We look for the pressure that brings the maximum zone-centre phonon frequency without LO shift of TiRu (CsCl type) to 244.37 cm⁻¹ (tolerance 0.70 cm⁻¹), calculating with PBEsol in VASP. Settings available for runs: 0, 1.5, 3, 4.5 and 6 GPa. Intermediate values are not covered.

A first run at 3 GPa yields 238.02 cm⁻¹. This falls short of the target. A run at 0 GPa is needed to see which way to go, and it yields 231.31 cm⁻¹. The last two runs, joined by a straight line, point to about 5.8 GPa. The closest setting we can use is 6 GPa, giving 244.40 cm⁻¹. The result lies within the tolerance, and the search ends after three runs.